Which of 9 crystals with the half-Heusler structure reaches an elastic constant C44 of 69 GPa, within 2 GPa, is settled by calculation. With LDA in Quantum ESPRESSO 7.5, the candidates are treated one at a time. The following table gives, for each candidate, the mean nearest-neighbour distance obtained in earlier calculations.

```
candidate  mean nearest-neighbour distance (Å)
PtIrSi                                    2.42
CoPtSi                                    2.34
ScCuSn                                    2.63
BaMgGe                                    3.10
ZrPtGe                                    2.64
CaMgGe                                    2.86
RuWSi                                     2.48
LiAlSi                                    2.53
BaHF                                      2.64
```

Earlier results for crystals with the half-Heusler structure show that those with a larger mean nearest-neighbour distance mostly have a lower elastic constant C44. This guides the choice of the next candidate.

1. We begin with BaHF and obtain 28 GPa.
2. The value falls short, so we pick PtIrSi, whose mean nearest-neighbour distance is smaller at 2.42 Å. It yields 69 GPa.

With this, the crystal that matches the target of 69 GPa has been found.